The aim is to find the strain along [001] under uniaxial stress at which the volume per atom of Si3GeSn2 (Imm2) reaches 24.703 Å³, within 0.020 Å³. This is determined by calculations with PBEsol in VASP 6.6.1. The setting can take only the values -1.6, -0.8, 0, +0.8 and +1.6 %, and no others are available for calculation.

Starting at -1.6 %, the calculation gives 24.599 Å³. At this stage the result was too low. It is known that stretching a crystal usually gives it more volume. Accordingly, the search moved to 0 %, where the calculated value was 24.752 Å³. A straight line through the last two runs reaches the target at about -0.51 %. The nearest available setting, -0.8 %, gives 24.674 Å³. The target value, 24.703 Å³, falls between the results for -0.8 % and 0 %, which are neighbouring settings. Neither result lies within the tolerance, and the search therefore found no suitable setting. The setting -0.8 % comes closest, with 24.674 Å³, and a linear estimate places the target near -0.50 %.